## Which of the crystals of three elements has the band gap we want

Take 11 crystals of three elements. We're looking for a band gap of 0.77 eV, to within 0.09 eV. We compute one candidate at a time, with WC in FLEUR MaX-R8.1. The structures weren't relaxed with the same method. That was done beforehand with HSE06.

What we know going in is the mean atomic mass of every candidate:

| candidate | structure | mean atomic mass (u) |
|---|---|---|
| ZnSnAs2 | I-42d | 83.5 |
| AgGaS2 | P3m1 | 60.4 |
| Ru4Si3Ge | R3 | 70.1 |
| Mg3CdTe4 | P-43m | 87.0 |
| BaTiO3 | Amm2 | 46.6 |
| SnPb5Te6 | C2/m | 160.0 |
| CaCu2S2 | P-3m1 | 46.3 |
| SnSiO4 | P321 | 35.1 |
| InAgO2 | R-3m | 63.7 |
| Al2HgTe4 | P-42m | 109.3 |
| ScAlO3 | R-3c | 24.0 |

We look at earlier results for crystals of three elements. Those with a higher mean atomic mass mostly show a smaller band gap. So we choose with that in mind.

Start with Mg3CdTe4. It comes out at 1.73 eV.

That's above the target. We go for a higher mean atomic mass: Al2HgTe4, with 109.3 u. Result: 0.76 eV.

That matches 0.77 eV. This is the one. It took two runs.